### NaRhO2 (R-3m): share of Na replaced by Li required for a target volume per atom

Calculations with SevenNet-l3i5 in SevenNet serve to find the share of Na replaced by Li at which the volume per atom of NaRhO2 (R-3m) equals 11.31 Å³ within 0.07 Å³. Calculations are available only at 0, 33.3, 66.7 and 100 %.

The first run, at 33.3 %, gives 10.86 Å³. With the value too low and only one run so far, a second run at 100 % is needed. It yields 9.86 Å³. A straight line through the last two runs reaches the target at about 3 %. The nearest available setting, 0 %, gives 11.27 Å³. The result meets the target of 11.31 Å³ within the tolerance, so the search stops here.

Each run described above appears in the table below, in the order carried out.

| share replaced (%) | volume per atom (Å³) |
|---|---|
| 33.3 | 10.86 |
| 100 | 9.86 |
| 0 | 11.27 |